Among 12 crystals of space group P6/mmm, we seek one whose density is 16.091 g/cm³ within 0.400 g/cm³, calculating candidates one by one with PBE in SIESTA 5.4.2. Each candidate's mean atomic mass is known from the outset and appears in the table that follows.

```
candidate,mean atomic mass (u)
NaCu2,50.03
LaLuRu6Si4,86.05
LaPt5,185.72
Ta,180.95
BaGa2,92.26
AgSn2,115.10
NbSi2,49.69
SrPt5,177.17
CaCd9Co2,97.47
LaPd2,117.25
SrGa2,75.69
LaAl3Ag2,72.60
```

The choice is guided by earlier results for crystals of space group P6/mmm, in which the density is mostly higher where the mean atomic mass is higher.

1. We begin with BaGa2, which gives 5.179 g/cm³.
2. The next candidate, LaPt5, has a higher mean atomic mass, namely 185.72 u, since the last result was too low. Its value is 16.218 g/cm³.

This is the crystal that was looked for, and no further candidates need be examined.